Among 16 crystals that contain titanium, which reaches an elastic constant C44 of 108.27 GPa to within 5.00 GPa? Calculations with UPET at the PET-MAD-S 1.6 level, one crystal at a time, decide it. Each candidate's formation energy, from earlier calculations:

```json
[
  {"candidate": "Ti2AlPt", "structure": "P3m1", "formation energy (eV/atom)": -0.459},
  {"candidate": "TiTaNb2", "structure": "Heusler", "formation energy (eV/atom)": 0.023},
  {"candidate": "Ti4AlSbC2", "structure": "P-6m2", "formation energy (eV/atom)": -0.818},
  {"candidate": "Ti4TaC2N3", "structure": "R3m", "formation energy (eV/atom)": -1.518},
  {"candidate": "TiAl6W", "structure": "P4/mmm", "formation energy (eV/atom)": -0.328},
  {"candidate": "TiAg4S4", "structure": "I-42m", "formation energy (eV/atom)": -0.578},
  {"candidate": "Zr3Hf3TiN7", "structure": "I4mm", "formation energy (eV/atom)": -1.927},
  {"candidate": "HfTiSiN", "structure": "R3m", "formation energy (eV/atom)": -1.172},
  {"candidate": "TiNbAlC", "structure": "P6_3mc", "formation energy (eV/atom)": -0.748},
  {"candidate": "Ti7NbS8", "structure": "P-6m2", "formation energy (eV/atom)": -1.610},
  {"candidate": "Ti2TaMo3", "structure": "P4/mmm", "formation energy (eV/atom)": -0.112},
  {"candidate": "TiTaRu2", "structure": "P4/mmm", "formation energy (eV/atom)": -0.619},
  {"candidate": "Ti4CN2", "structure": "I4/mmm", "formation energy (eV/atom)": -1.558},
  {"candidate": "TiNbSi", "structure": "P3m1", "formation energy (eV/atom)": -0.120},
  {"candidate": "TiPtMo2", "structure": "P4_2/mmc", "formation energy (eV/atom)": -0.350},
  {"candidate": "TiVSi2", "structure": "R-3m", "formation energy (eV/atom)": -0.257}
]
```

Earlier results for crystals that contain titanium show that those with a higher formation energy mostly have a lower elastic constant C44, which guides the choice.

Starting with TiAg4S4, the elastic constant C44 comes out as 7.15 GPa. Below the target, hence Ti7NbS8 next, whose formation energy of −1.610 eV/atom is lower. Result: 106.22 GPa. That matches 108.27 GPa within tolerance, and this crystal is the one looked for, found after two runs.